Finding the share of Al replaced by Ga that gives MgAl2O4 (spinel) a chosen shear modulus

The question is which share of Al replaced by Ga brings the shear modulus of MgAl2O4 (spinel) to 88 GPa, within 1 GPa. Calculations with SG4 in VASP answer it. Runs are possible only at 0, 25, 50, 75 and 100 %.

The first run, at 100 %, gives 77 GPa. The first setting lay at the edge of the range. The resulting value was too low. The search could only continue in one direction. It continued with 75 %. The value there is 82 GPa.

Fitting a straight line to the last two points puts the target at about 45 %. The run at 50 %, the nearest option, gives 88 GPa. This is close enough to 88 GPa. The search is complete.